This memo covers a search through 11 crystals with the wurtzite structure for a band gap of 2.250 eV, with a tolerance of 0.090 eV. I run PBE calculations in FLEUR on one candidate at a time. The crystal structures were relaxed beforehand with PBEsol.

Known values of the mean atomic mass for all candidates:

```
candidate,mean atomic mass (u)
ZnS,48.7
HgTe,164.1
MgS,28.2
CuI,95.2
HgSe,139.8
CuH,32.3
HgO,108.3
AgBr,93.9
ZnO,40.7
HgS,116.3
MoN,55.0
```

Earlier results for crystals with the wurtzite structure show that those with a higher mean atomic mass mostly have a smaller band gap. This relation guides the choice among the candidates. The first candidate is HgSe, with a band gap of 0.000 eV. Below the target, so next comes ZnS, whose mean atomic mass is lower at 48.7 u. It gives 2.293 eV. I stopped after two runs, since ZnS gives 2.293 eV and so meets the target.